Here we want to know what strain along [110] under uniaxial stress brings the mean nearest-neighbour distance of Ca3PbO (Pm-3m) to 2.6062 Å, within a tolerance of 0.0008 Å. Each step is a calculation with r2SCAN+rVV10 using VASP 6.6.1. You cannot pick any value you like here. Runs are possible at -1, 0, +1 and +2 %, and at no other settings.

As a first run, we take 0 %. This gives 2.6182 Å.

So far the value is too high. Since stretching a crystal usually moves its atoms apart, the next setting should lie on the side this points to, so we try -1 %. It gives 2.6060 Å. That is within the tolerance of the target, so the search is finished.